## Locating a crystal of specified defect formation energy among point defects in crystals that contain iron

The task is to find, among 9 point defects in crystals that contain iron, one with a defect formation energy of 2.295 eV to within 0.100 eV. Candidates are calculated one by one with PBEsol in the unnamed plane-wave code. The following table gives, for each candidate, the maximum shift of a host atom as found in earlier calculations.

| candidate | crystal structure | defect | max. shift of a host atom (Å) |
|---|---|---|---|
| FeCoB | Fmmm | Co-on-Fe antisite, cell of 36 atoms | 0.022 |
| Mn2FeCuO6 | R3 | Cu vacancy, cell of 39 atoms | 0.132 |
| Fe2TeSO8F2 | C2 | O vacancy (site 3 of 4), cell of 27 atoms | 0.286 |
| Al3Fe2 | I4/mmm | Fe vacancy, cell of 24 atoms | 0.130 |
| GaFe3Ge2 | P6/mmm | B interstitial, cell of 37 atoms | 0.309 |
| Fe7Pt | Im-3m | Fe vacancy (next to 8 Fe), cell of 31 atoms | 0.065 |
| Fe6Co3Ni2Pd | Cmmm | Co vacancy (next to 8 Fe, 3 Ni and 1 Pd), cell of 23 atoms | 0.069 |
| LaFeBi2O6 | R3 | O vacancy (4-fold site), cell of 29 atoms | 0.763 |
| Li2FeCl4 | Cmmm | Cl-on-Li antisite, cell of 28 atoms | 3.705 |

In earlier results for point defects in crystals that contain iron, those with a larger maximum shift of a host atom have mostly shown a higher defect formation energy. The search makes use of this.

1. The first candidate is the O vacancy in LaFeBi2O6, with a defect formation energy of 3.456 eV.
2. The result exceeds the target. The next candidate is therefore the Co-on-Fe antisite in FeCoB, whose maximum shift of a host atom is smaller at 0.022 Å, and it yields 0.147 eV.
3. From the last two results, a linear estimate suggests a maximum shift of a host atom of about 0.503 Å. The remaining candidate nearest to this is the B interstitial in GaFe3Ge2 (0.309 Å), giving 2.233 eV.

With the target of 2.295 eV met within the tolerance, the search ends here, after three runs, with this crystal.